Finding the biaxial strain in the (001) plane that sets the volume per atom of Zr3Ag (Cu3Au type)

We wish to know the biaxial strain in the (001) plane at which the volume per atom of Zr3Ag (Cu3Au type) comes to 20.563 Å³, give or take 0.010 Å³. Calculations with AM05, carried out in SIESTA, will settle the question. We are restricted to the settings -1.5, -1, -0.5 and 0 %, since runs are possible at these and at no others.

We begin at 0 % and obtain 20.628 Å³. Our value is too high at this stage. Since stretching a crystal usually gives it more volume, the next setting to try is −0.5 %, and it gives 20.565 Å³. This is within the tolerance, so the search stops here.